Target work function within films with (110) faces that contain aluminium

Which of these 16 films with (110) faces that contain aluminium has a work function of 4.34 eV, give or take 0.03 eV? We work through them one by one with PBEsol runs in Quantum ESPRESSO 7.5.

For a start, here is the mean nearest-neighbour distance of each candidate from earlier calculations.

```json
[
  {"candidate": "AlNiCuAg(110)", "crystal structure": "P4mm", "film": "8.2 Å", "mean nearest-neighbour distance (Å)": 2.46},
  {"candidate": "Al2In3N5(110)", "crystal structure": "–", "film": "8 Å, Al at the surface", "mean nearest-neighbour distance (Å)": 2.11},
  {"candidate": "BeAlB(110)", "crystal structure": "half-Heusler", "film": "5.2 Å", "mean nearest-neighbour distance (Å)": 2.09},
  {"candidate": "AlPt(110)", "crystal structure": "CsCl type", "film": "13.0 Å", "mean nearest-neighbour distance (Å)": 2.60},
  {"candidate": "TiAl(110)", "crystal structure": "Pmmm", "film": "7.1 Å", "mean nearest-neighbour distance (Å)": 2.75},
  {"candidate": "TaAlRu2(110)", "crystal structure": "Heusler", "film": "4.3 Å", "mean nearest-neighbour distance (Å)": 2.52},
  {"candidate": "Al2Ru(110)", "crystal structure": "I4/mmm", "film": "17.7 Å", "mean nearest-neighbour distance (Å)": 2.55},
  {"candidate": "Al3Cu(110)", "crystal structure": "P4/mmm", "film": "3.9 Å", "mean nearest-neighbour distance (Å)": 2.61},
  {"candidate": "Al2RhRu(110)", "crystal structure": "P4/mmm", "film": "10.5 Å", "mean nearest-neighbour distance (Å)": 2.55},
  {"candidate": "TiAlRu2(110)", "crystal structure": "P4/mmm", "film": "8.5 Å", "mean nearest-neighbour distance (Å)": 2.56},
  {"candidate": "AlCoNiRu(110)", "crystal structure": "F-43m", "film": "6.1 Å", "mean nearest-neighbour distance (Å)": 2.43},
  {"candidate": "Al2CoRu(110)", "crystal structure": "P4/mmm", "film": "8.2 Å", "mean nearest-neighbour distance (Å)": 2.46},
  {"candidate": "LiAl2Rh(110)", "crystal structure": "Heusler", "film": "12.7 Å", "mean nearest-neighbour distance (Å)": 2.54},
  {"candidate": "Al2NiCu(110)", "crystal structure": "P4/mmm", "film": "8.2 Å", "mean nearest-neighbour distance (Å)": 2.46},
  {"candidate": "AlCo(110)", "crystal structure": "–", "film": "8 Å, Al at the surface", "mean nearest-neighbour distance (Å)": 2.41},
  {"candidate": "HfAlPd(110)", "crystal structure": "half-Heusler", "film": "10.9 Å", "mean nearest-neighbour distance (Å)": 2.59}
]
```

Earlier results for films with (110) faces that contain aluminium show that those with a larger mean nearest-neighbour distance mostly have a smaller work function, which helps pick the next candidate.

AlCoNiRu(110) goes first and gives 4.89 eV. The last result is above the target, so the search moves to a larger mean nearest-neighbour distance. TiAl(110), with 2.75 Å, gives 4.33 eV. That settles it: this is the crystal we were looking for.